# Picking one of the crystals that contain phosphorus by its elastic constant C33

We have 13 crystals that contain phosphorus. We want one with an elastic constant C33 of 137.7 GPa, give or take 20.0 GPa. Each candidate is calculated in turn with PBE in VASP.

Earlier calculations give the volume per atom of each candidate. The table lists these values.

```
candidate   structure  volume per atom (Å³)
Mg2PCl            R3m                26.010
AlB2SbP2         P3m1                17.023
InBPN            P3m1                14.121
B4P3N             R3m                10.365
ZrIrP2         P4/nmm                16.117
TaNbAsP          P3m1                16.792
BaYbPBr           R3m                32.144
Al2SbP           P3m1                25.236
AlIn5P6          P3m1                25.432
Al2In3As4P        R3m                26.436
Li2TaPO6         P4/m                 9.710
BP           wurtzite                11.744
GaCuPCl           R3m                21.003
```

For crystals that contain phosphorus, volume per atom and elastic constant C33 tend to move in opposite directions. A larger volume per atom mostly means a lower elastic constant C33. This trend steers the search.

Starting with ZrIrP2, we obtain 253.9 GPa. The result is too high. Al2SbP has a larger volume per atom, namely 25.236 Å³. It comes out at 132.2 GPa. The target is met by Al2SbP, at 132.2 GPa. This took two runs.